Among 11 crystals that contain silicon, we look for one whose effective hole mass is 2.75 mₑ, give or take 0.07 mₑ, using PBE in SIESTA to calculate one candidate after another.

The table shows the band gap for every candidate, taken from earlier calculations.

```
candidate,band gap (eV)
SiGe2SnO8 (Pmmm),0.945
SiSn3O8 (P3m1),1.527
Si2GeSnO8 (Immm),1.750
Hf2SiSnO8 (Immm),1.816
Ti2Ni2SiGe (R3m),0.714
SiGe2SnO8 (Immm),1.414
SnSiO4 (C222_1),2.946
Zr2SiSnO8 (I-4m2),3.402
ScInSi2O7 (C2/c),3.234
Si2GeSnO8 (Cmmm),1.675
ZnSiO3 (R3c),3.541
```

A pattern from earlier results for crystals that contain silicon helps here: those whose band gap is larger mostly have an effective hole mass that is larger.

The search starts with Si2GeSnO8 (Immm), whose effective hole mass turns out to be 1.45 mₑ.

The result lies below the target. We move to a crystal with a larger band gap, ScInSi2O7 (3.234 eV), and get 2.72 mₑ.

This is the crystal the search was looking for, found after two runs.